Solving for strain along [001] under uniaxial stress: the minimum direct gap of Mg6ZnCdO8 (P4/mmm)

At which strain along [001] under uniaxial stress does the minimum direct gap of Mg6ZnCdO8 (P4/mmm) reach 3.205 eV, within 0.004 eV? PBEsol calculations in GPAW answer this. The set of possible settings consists of -2, -1, 0, +1 and +2 % and nothing in between.

We begin with 0 %. The result is 3.214 eV. That is too high, and one run does not show which way to go, so we try +2 %. It gives 3.171 eV. Between 0 % and +2 % the value crosses the target, so we pick +1 %. The result is 3.193 eV. Neither 0 % nor +1 % gives a result within the tolerance, although the target 3.205 eV lies between them and no setting exists in between. The best available choice is 0 %, with 3.214 eV. A linear estimate puts the target near +0.4 %.